The question for Ni3Pd (Fm-3m) is this: at which pressure does its volume per atom come to 11.1 Å³, within 0.1 Å³? Calculations with PBEsol in ABINIT will tell us. The calculations, however, can be carried out only at 0, 3, 6 and 12 GPa, so any answer has to come from among these settings.

The first run, at 3 GPa, gives 11.5 Å³. To correct a value that is too high, we use the fact that pressure lowers the volume per atom. It points to 6 GPa as the next setting, for which we find 11.4 Å³.

A straight line through the last two runs reaches the target at about 15.0 GPa. The nearest available setting is 12 GPa, which gives 11.1 Å³. Since this is within the tolerance of the target, the search ends at this point.

The following table brings together the runs from the preceding discussion, arranged in the order in which they were done.

```
pressure (GPa)  volume per atom (Å³)
3                               11.5
6                               11.4
12                              11.1
```